Here we look for a crystal with an ionisation energy of 7.182 eV, within 0.100 eV, among 10 films that contain magnesium. One candidate at a time is calculated with HSE06@PBE using GPAW. These calculations start from structures that had already been relaxed with PBE. Here is the band gap of every candidate, taken from earlier calculations:

| candidate | crystal structure | film | band gap (eV) |
|---|---|---|---|
| MgZnSe2(10-10) | P6_3mc | 10.8 Å | 2.7 |
| MgZn5O6(10-10) | P31m | 9.9 Å | 3.2 |
| Mg2SeS(11-20) | R3m | 4.1 Å | 4.2 |
| BaSr2MgO4(11-20) | – | 8 Å, Mg at the surface | 3.0 |
| Mg2SiSnN4(100) | I-4 | 4.7 Å | 1.7 |
| Mg2ZnCdO4(110) | P4mm | 11.1 Å | 2.3 |
| Mg2PCl(11-20) | P3m1 | 9.9 Å | 2.3 |
| MgSn2O3(010) | P2_1/m | 4.0 Å | 3.4 |
| MgZnO2(010) | Cm | 6.6 Å | 3.8 |
| MgTa2O6(001) | P4_2/mnm | 18.5 Å | 4.7 |

Among films that contain magnesium, those with a larger band gap have mostly shown a higher ionisation energy in earlier results. That rule guides the choice here.

1. Starting with Mg2PCl(11-20), the calculation yields 5.538 eV.
2. That falls short, so the next candidate is MgZnO2(010), with a larger band gap of 3.8 eV. Its result is 7.201 eV.

This is the crystal we were looking for, so the search is finished.